Using the strain along [11-20] under uniaxial stress to bring the volume per atom of V2Sn2SeS7 (P3m1) to a chosen value

The question was at which strain along [11-20] under uniaxial stress the volume per atom of V2Sn2SeS7 (P3m1) would reach 20.03 Å³, within 0.01 Å³, and we answered it with PBE+D3(BJ) calculations in the unnamed code. Only the settings -2, -1, 0, +1 and +2 % are admissible for the calculations.

We opened with a run at 0 %. It returned 19.95 Å³.

At this point the value was too low. We knew that stretching a crystal usually gives it more volume, so we moved to +2 %, which gave 20.03 Å³. That fell inside the tolerance, and we were done after two runs.